Search among crystals of space group Amm2 for a set effective hole mass

This memo tracks a search over 16 crystals of space group Amm2. Target effective hole mass: 0.80 mₑ, within 0.10 mₑ. Runs use WC in SIESTA 5.4.2, one crystal at a time.

The candidates and their minimum direct gap, as found in earlier calculations, are as follows.

```
candidate,minimum direct gap (eV)
MgCd3Se4,1.0
Zn3HgSe2S2,0.8
MgCd3Te4,1.0
BaZr2PbO6,3.7
KLaTi2O6,2.0
BaZr2SnO6,3.4
BaTi2SnO6,1.2
Na5LiS6,1.5
MgZn3O4,1.4
MgCd3S4,1.5
TaTlF8,1.7
BaCaTi2O6,2.5
KLaZr2O6,3.3
HfTiPb2O6,2.6
BaTi2PbO6,1.7
KYHf2S6,1.2
```

Guide for the choice: among crystals of space group Amm2, a larger minimum direct gap has mostly come with a larger effective hole mass in earlier results.

1. First candidate: MgCd3Te4. Its effective hole mass is 0.20 mₑ.
2. Too low. Next is a crystal with a larger minimum direct gap: TaTlF8, at 1.7 eV. It gives 3.46 mₑ.
3. The result is above target. We move to a smaller minimum direct gap and pick BaTi2SnO6 (1.2 eV). Result: 0.83 mₑ.

This crystal fits the target 0.80 mₑ. The search ends here, after three runs.